It is to be determined at which biaxial strain in the (100) plane the minimum direct gap of YScSi2O7 (C2) is 4.810 eV, with a tolerance of 0.007 eV. PBEsol calculations in SIESTA 5.4.2 are used for this. For this question, results can be obtained at -0.8, 0, +0.8 and +1.6 % only.

A first run was made at 0 %, giving 4.948 eV. A second run at +0.8 % was needed, because the value was too high and one run alone gives no direction. It yielded 4.905 eV. The direction of the last step was correct, but it did not go far enough. At +1.6 %, further on, 4.806 eV was obtained. The result lies within the tolerance of the target, and no further runs are made. In total, three runs were required.